The aim is to find the strain along [0001] under uniaxial stress at which GaCuTeS (R3m) has a volume per atom of 22.300 Å³ to within 0.030 Å³, using PBEsol in GPAW. We can carry out calculations at -2, -1, 0, +1 and +2 %, and at no other settings.

Starting at 0 %, we obtain 22.410 Å³. Because stretching a crystal usually gives it more volume, a result that is too high calls for a move towards -1 %. That run gives 22.293 Å³. That meets the tolerance, and the search finishes after two runs.